We seek the biaxial strain in the (0001) plane at which Ni2Cu5 (R-3m) has a density of 9.87 g/cm³, to within 0.03 g/cm³. The density is calculated with LDA using VASP 6.6.1. Consider only -2.4, -1.2, 0, +1.2 and +2.4 %, since runs at any other setting are not possible here.

A first calculation at 0 % gives 9.71 g/cm³. The current result is too low. It is known that stretching a crystal usually lowers its density. The search therefore moves to -1.2 %, which gives 9.86 g/cm³. The tolerance is satisfied, and the search is complete.